To find the biaxial strain in the (110) plane at which AlRu (CsCl type) has a density of 8.084 g/cm³ (within 0.020 g/cm³), I ran a series of r2SCAN calculations with VASP 6.6.1. We can run the calculation at -1.5, -0.75, 0, +0.75 and +1.5 % and at no other setting.

Starting at 0 %, the calculation yields 8.019 g/cm³.

Because stretching a crystal usually lowers its density, a result that is too low points toward −1.5 %. Running that setting gives 8.175 g/cm³.

Following a linear estimate based on the last two runs, the target lies near −0.62 %. The nearest available choice, −0.75 %, gives 8.097 g/cm³.

The result is within the tolerance, which ends the search after three runs.

The table below lists every run from the steps above, in the order they were carried out.

```
strain (%)	density (g/cm³)
0	8.019
-1.5	8.175
-0.75	8.097
```